The aim is to find the pressure that gives Y2TaN3O (Immm) a mean nearest-neighbour distance of 2.0309 Å, to within 0.0020 Å. Runs with r2SCAN+D3(BJ) in the unnamed plane-wave code settle the question. Runs are available only at the following settings: 0, 5, 10 and 15 GPa.

The first calculation is done at 0 GPa and comes out at 2.0573 Å. So far the result is too high. It is known that pressure usually brings the atoms closer together, which points the search toward 10 GPa. That run gives 2.0304 Å. This is close enough to 2.0309 Å, so no further runs are needed. By interpolation between the runs, 2.0309 Å exactly corresponds to about 9.81 GPa.